The target is a band gap of 0.871 eV, within 0.060 eV, among 8 sheets that contain iodine. Each candidate's band gap is calculated in turn with PBE in CP2K 2026.2. Previous calculations provide the mean nearest-neighbour distance for all candidates, as follows:

| candidate | mean nearest-neighbour distance (Å) |
|---|---|
| TaNbSe2S2I4 | 2.5750 |
| Ge2IN | 2.1986 |
| PbIBr | 3.1536 |
| CdGeI4 | 3.0460 |
| ZnGeI4 | 2.9321 |
| AlI3 | 2.7956 |
| HgGeI4 | 3.0567 |
| IrAsI | 2.5892 |

Earlier results for sheets that contain iodine show that those with a larger mean nearest-neighbour distance mostly have a larger band gap. I used this to choose the candidates. TaNbSe2S2I4 comes first. The calculation gives 1.400 eV. The value is too high, so a smaller mean nearest-neighbour distance is needed. Ge2IN, at 2.1986 Å, gives 0.889 eV. This is the crystal in question. The search is finished after two runs.